This search concerns ZrHfN2 (P4/mmm). We want the pressure at which its maximum zone-centre phonon frequency without LO shift is 535.94 cm⁻¹, within 1.00 cm⁻¹. All runs use PBEsol in VASP. The available settings are 0, 3, 6 and 9 GPa. No other values can be used.

We start at 0 GPa. The result is 526.10 cm⁻¹. The result of the first run, at an end setting, is too low. This leaves settings on one side only. So 6 GPa is the next choice. It gives 546.28 cm⁻¹. We draw a straight line through the last two results. It meets the target at about 2.9 GPa. We run at 3 GPa, the closest setting we have, and get 536.38 cm⁻¹. The result is within the tolerance. The search is done.